Tuning the volume per atom of CoNi2Ru2Si10 (R3m) by pressure

This section determines, by calculation with r2SCAN in VASP 6.6.1, the pressure that gives CoNi2Ru2Si10 (R3m) a volume per atom of 13.569 Å³ to within 0.040 Å³. At settings other than 0, 4, 8 and 12 GPa, no runs could be done.

Starting at 4 GPa, one obtains 13.296 Å³.

It is known that pressure lowers the volume per atom. With the current value too low, the search therefore moves to 0 GPa, where the result is 13.579 Å³.

The result therefore agrees with the target of 13.569 Å³ within the tolerance, and no further run is needed.

Between the runs, exactly 13.569 Å³ is reached at an interpolated setting of about 0.14 GPa.